**Tuning the band gap of GaN (wurtzite) by shear strain between [11-20] and [0001]**

Runs with HSE06 in VASP are used to find the shear strain between [11-20] and [0001] at which GaN (wurtzite) reaches a band gap of 3.193 eV. A deviation of up to 0.009 eV is accepted. Runs are possible only at 0, +1.5, +3 and +4.5 %.

We start at 0 %. The result is 3.247 eV.

The first run at an extreme setting gave a value that was too high. This leaves settings on one side only. We therefore try +1.5 %. The result is 3.211 eV.

The direction was right, the step too short. So we continue to +4.5 %. The result is 3.113 eV.

Since the target falls between the results at +1.5 % and +4.5 %, +3 % comes next. There the value is 3.164 eV.

The target of 3.193 eV lies between the results for +1.5 % and +3 %. Neither result is within the tolerance. The closer one is +1.5 %, with 3.211 eV. A straight line between the two results reaches the target at about +2.1 %.